**Finding the biaxial strain in the (100) plane that gives YVO4 (I4_1/amd) its wanted in-plane stress**

For YVO4 (I4_1/amd), we search for the biaxial strain in the (100) plane that brings the in-plane stress to 2.768 GPa, within 0.700 GPa. Each run uses PBEsol in GPAW 26.7.0. The available runs use -2, -1, +1 and +2 %, and nothing lies in between.

A first run at −2 % returns −7.360 GPa.

At this point the value is too low. The next run uses +1 %, because more stretching needs more tensile stress, and it gives 3.118 GPa. With this value inside the tolerance, no further run is needed.